# Progress report: thickness of a film with (100) faces and the work function of LaZnNiSi (Cmmm)

The question for LaZnNiSi (Cmmm) is at which thickness of a film with (100) faces its work function reaches 3.85 eV, within 0.01 eV. I am answering it with r2SCAN calculations in the unnamed code. All structures were relaxed beforehand with PBE, and I kept them fixed for the calculations reported here. I can only run calculations at the following settings: 4.2, 6.2, 8.3 and 10.4 Å.

I started at 10.4 Å, which gives 3.61 eV. First run: extreme setting, value too low. Remaining settings lie on one side. Run at 6.2 Å gives 3.75 eV. The result is still short of the target, so I went further, to 4.2 Å. The result there is 3.85 eV. That is close enough to the target of 3.85 eV, and the search ends here.